**Biaxial strain in the (0001) plane and the strain normal to the plane of WSeS (P-3m1)**

At which biaxial strain in the (0001) plane does the strain normal to the plane of WSeS (P-3m1) reach 1.1 %, within 0.1 %? We answer this with PET-OMat-S+D3(BJ) calculations in UPET. Runs are restricted to -2.4, -1.2, +1.2 and +2.4 %, and no other settings can be requested.

At +1.2 %, the calculation gives -0.6 %. So far the result is too low. It is known that a crystal that is stretched in a plane usually gets thinner across it, so -1.2 % is the next setting to try. It gives 0.6 %. A straight line through the two latest runs hits the target near -2.2 %, so the next run is at -2.4 %. It gives 1.1 %. That is close enough to the target of 1.1 %, and no further runs are needed.